Finding a crystal with a specified maximum zone-centre phonon frequency without LO shift among crystals of three elements

Which of 12 crystals of three elements reaches a maximum zone-centre phonon frequency without LO shift of 319.5 cm⁻¹, within 20.0 cm⁻¹? We answer by computing candidates in turn with PET-OMat-S in UPET. The table gives the volume per atom of the candidates, taken from earlier calculations.

```
candidate  structure  volume per atom (Å³)
La3AlB         Pm-3m                 29.54
TiNb7N8         P2/m                 10.90
FePtSi2         P2_1                 12.65
YSc2N3          Immm                 12.63
Mg4Se3S        P-43m                 25.95
Ta5NbN6           Cm                 11.60
MnAgO2      P6_3/mmc                 13.01
Ta4MoC5         R-3m                 11.07
Ti2ZnSi         Pmmm                 14.97
YSc2N3        P2_1/m                 12.61
NbV2In          Ama2                 16.74
ZrTa5C6        P-3m1                 11.49
```

Previous results on crystals of three elements indicate that the maximum zone-centre phonon frequency without LO shift is mostly lower where the volume per atom is larger. The search relies on this trend.

We compute YSc2N3 (P2_1/m) first and obtain 611.3 cm⁻¹.

The result is too high. We therefore pick a crystal with a larger volume per atom: Mg4Se3S, at 25.95 Å³. It gives 311.2 cm⁻¹.

The target, 319.5 cm⁻¹, is thus met by this crystal. In total the search took two runs.